The question is at which biaxial strain in the (0001) plane the band gap of BN (P6_3/mmc) reaches 3.743 eV, within 0.010 eV. It is answered by optB88-vdW calculations in VASP. Runs can be performed at the following settings only: -3, -2, -1 and 0 %.

A first run at −1 % gives 3.666 eV.

The result is too low, and the direction cannot be told from a single run. At 0 %, 3.583 eV is then found.

A straight line through the last two runs reaches the target at about −1.9 %. The nearest available setting, −2 %, gives 3.749 eV.

The result lies close enough to the target, and no further runs are needed. In total, three runs were made.